### Screening crystals of space group P4/mmm by their formation energy

We search among 10 crystals of space group P4/mmm for one whose formation energy equals -2.289 eV/atom to within 0.080 eV/atom. Each candidate is calculated in turn, using PBE in VASP. Earlier calculations give the mean nearest-neighbour distance of each candidate, and these values are listed in the table below.

```
candidate,mean nearest-neighbour distance (Å)
NbMoCN,2.1769
Ca2NbFeO6,2.0801
TiNbB2,2.2828
CaOsSO2,2.2329
LiTlBr2,3.2745
Sr2MnCrO6,2.0767
Zn5NiCu4,2.5842
ZnPt5As,2.6205
CdPbSe2,2.9974
ZrVN2,2.2089
```

In earlier results for crystals of space group P4/mmm, a larger mean nearest-neighbour distance has mostly been accompanied by a higher formation energy. We use this trend to decide which of the candidates to examine.

Our first calculation is for CdPbSe2, and it returns a formation energy of -0.476 eV/atom. Being above the target, the result points toward a smaller mean nearest-neighbour distance, so we calculate Sr2MnCrO6 (2.0767 Å) and find -2.322 eV/atom. Because this result meets the target of -2.289 eV/atom within the tolerance, this crystal is the one the search was after.